The task is to find which of 12 crystals that contain selenium has a density of 9.00 g/cm³, within 0.20 g/cm³. The density is calculated for one candidate at a time, with GFN1-xTB in tblite 0.8.0.

The table below gives the known mean atomic mass of each candidate.

| candidate | structure | mean atomic mass (u) |
|---|---|---|
| Mo6SbSe8 | R-3 | 89 |
| WMoSe2S2 | R3m | 84 |
| Zr3HfSe8 | P1 | 90 |
| Zr3HfSe7S | C2 | 86 |
| W2MoSe2S4 | P3m1 | 83 |
| HfTi3Se8 | Cm | 79 |
| Nb2CrSe4 | C2/m | 79 |
| PtSe2 | Pa-3 | 118 |
| W2Se3S | Cm | 106 |
| WSeS | P-3m1 | 98 |
| WMoSeS3 | P3m1 | 76 |
| W4SeS7 | R3m | 87 |

Earlier results for crystals that contain selenium show a trend. Those with a higher mean atomic mass mostly have a higher density. This guides the choice. The rule applies only to crystals that contain selenium.

The opening candidate is WMoSeS3, with a result of 7.10 g/cm³. The result is too low. Next comes Zr3HfSe8, with a higher mean atomic mass of 90 u. Its value is 6.33 g/cm³. The value for Zr3HfSe8 lies further off than before. Other things besides the mean atomic mass matter. The search proceeds. We fell short, so next comes PtSe2, whose mean atomic mass of 118 u is higher. Its result is 9.71 g/cm³. The result is above the target. So a crystal with a lower mean atomic mass comes next: W2Se3S, at 106 u. It yields 9.66 g/cm³. Too high. The next pick is WSeS, whose mean atomic mass is lower, at 98 u. The result is 9.10 g/cm³. It matches the target of 9.00 g/cm³. The search stops after five runs.